Which of 13 films that contain arsenic has an ionisation energy of 5.2 eV within 0.1 eV? To answer this, the ionisation energy was calculated candidate by candidate using HSE06 in VASP 6.6.1. Structural relaxation was carried out beforehand with PBE.

Earlier calculations give the following values of the band gap for the candidates.

```
candidate,crystal structure,film,band gap (eV)
AlGaInAs3(11-20),P3m1,10.4 Å,1.50
Al3AsP2(11-20),P3m1,3.9 Å,2.93
AlAs(110),zinc blende,8.1 Å,1.87
Al4InAs2P3(010),Cm,4.0 Å,2.80
AlIn2SbAs2(11-20),P3m1,6.6 Å,1.04
Ba3Zn2As4(010),C2/m,9.0 Å,0.54
InAs(10-10),wurtzite,11.3 Å,1.11
GaInAsP(11-20),R3m,4.1 Å,2.50
Al5B5Sb2As8(11-20),–,"9 Å, Sb at the surface",1.03
Ga2In2AsP3(11-20),R3m,10.2 Å,1.61
In2AsP(100),Pmn2_1,8.6 Å,1.64
AlGa2SbAs2(010),Cm,4.2 Å,2.24
Mg2Sn2As3P(11-20),–,"9 Å, P at the surface",1.16
```

Earlier results for films that contain arsenic show that those with a larger band gap mostly have a higher ionisation energy. This trend guided the choice of candidates.

The first candidate is Al3AsP2(11-20), with an ionisation energy of 6.4 eV. The result is too high. The next candidate, In2AsP(100), has a smaller band gap (1.64 eV) and gives 5.5 eV. Connecting the last two results by a straight line gives a band gap of about 1.21 eV for the target. The next candidate, Mg2Sn2As3P(11-20) (1.16 eV), gives 5.6 eV. Contrary to the expected trend, the result for Mg2Sn2As3P(11-20) is further from the target. The band gap is therefore not all that counts. Further candidates were calculated. To lower the result, a candidate with a smaller band gap was selected: Ba3Zn2As4(010), with 0.54 eV. It gives 3.2 eV. A straight line through the last two points reaches the target at a band gap of about 1.06 eV. Among the candidates not yet calculated, AlIn2SbAs2(11-20) (1.04 eV) is closest and yields 5.4 eV. A straight line through the last two results puts the target at a band gap of about 0.99 eV. Of the remaining candidates, Al5B5Sb2As8(11-20) (1.03 eV) comes nearest and gives 5.2 eV. This crystal meets the criterion, and the search stops here.